# Finding the right pressure for the volume per atom of NiSi2 (fluorite)

The question was at which pressure the volume per atom of NiSi2 (fluorite) reaches 13.27 Å³, to within 0.04 Å³. I've tried to answer it with PW91 calculations in GPAW 26.7.0. Bear in mind that the only settings available for runs are 0, 3, 6 and 9 GPa.

To begin with I did a run at 9 GPa and got 12.81 Å³.
So far the value had come out too low. As pressure lowers the volume per atom, the sensible next step was 3 GPa, and that run gave 13.26 Å³.
That falls within the tolerance, so no further runs were needed.